Finding the pressure for a set lattice parameter c in MgPbS2 (R3m)

Here, LDA calculations in VASP 6.6.1 locate the pressure that gives MgPbS2 (R3m) a lattice parameter c of 22.69 Å to within 0.02 Å. Only the settings 0, 2, 4, 6 and 8 GPa are available for this search.

The initial setting is 0 GPa, and the result is 22.98 Å. So far the result is too high, and pressure usually shortens the lattice parameters. The next run therefore uses 2 GPa and yields 22.81 Å. By a linear estimate from the last two runs, the target lies at about 3.4 GPa. At the nearest setting, 4 GPa, the result is 22.70 Å. The value falls within the tolerance of the target, which ends the search.